### SiC (P6_3mc): volume per atom against biaxial strain in the (0001) plane

At which biaxial strain in the (0001) plane does the volume per atom of SiC (P6_3mc) reach 10.406 Å³, within 0.030 Å³? Calculations with LDA in Quantum ESPRESSO 7.5 answer this. We can run at -1.5, -0.75, 0, +0.75 and +1.5 %. No other settings are possible.

At 0 %, the first run yields 10.130 Å³. So far the result is too low. Since stretching a crystal usually gives it more volume, the next run uses +0.75 %. The result is 10.267 Å³. By a linear estimate, the target lies at about +1.51 %. The next run is at +1.5 %, the nearest available setting. It yields 10.405 Å³. The target of 10.406 Å³ is reached at +1.5 %, where the value is 10.405 Å³.